At what pressure does GaInTeSe (P-6m2) reach a lattice parameter a of 4.0437 Å, to within 0.0060 Å? Calculations with PBE+D3(BJ) in VASP 6.6.1 can settle this. The settings available are 0, 1, 2 and 4 GPa. No other values can be run.

The run at 0 GPa is the starting point, and it yields 4.0577 Å.

The value so far is too high. Since pressure usually shortens the lattice parameters, the next setting to try is 1 GPa, and that gives 4.0257 Å.

Between 0 GPa and 1 GPa the result passes through 4.0437 Å, yet both land outside the tolerance. There is no setting in between to try. Of the two, 0 GPa comes closer, giving 4.0577 Å. Interpolating linearly, the target would be reached at roughly 0.4 GPa.